## Screening of crystals of space group R-3m that contain copper for a chosen Fermi velocity

This search covers 10 crystals of space group R-3m that contain copper. It looks for a Fermi velocity of 3.5 ×10⁵ m/s, within 0.2 ×10⁵ m/s. Each run is a WC calculation in SIESTA for a single candidate.

Known values of the volume per atom from earlier calculations are listed for all candidates.

```
candidate,volume per atom (Å³)
InCu,17.5
CuAuTe2,21.8
CoCu,11.0
NiCu2Ag,12.5
CuAuO2,14.0
CuSbTe2,24.9
NiCuO2,10.1
InCuTe2,24.4
CuPt,13.5
TiCuO2,11.0
```

Guide for the search: earlier results for crystals of space group R-3m that contain copper. In these, the Fermi velocity is mostly higher where the volume per atom is larger.

The search starts with CuPt. The calculated Fermi velocity is 7.7 ×10⁵ m/s.

The last result is too high. A crystal with a smaller volume per atom is next. This is NiCuO2, with a volume per atom of 10.1 Å³. It gives 2.2 ×10⁵ m/s.

The value lies below the target. So the next candidate should have a larger volume per atom. NiCu2Ag is chosen, at 12.5 Å³. Its result is 5.4 ×10⁵ m/s.

Too high. The next pick is CoCu, whose volume per atom is smaller, at 11.0 Å³. It gives 3.5 ×10⁵ m/s.

The condition is fulfilled by this crystal. No further candidates are examined.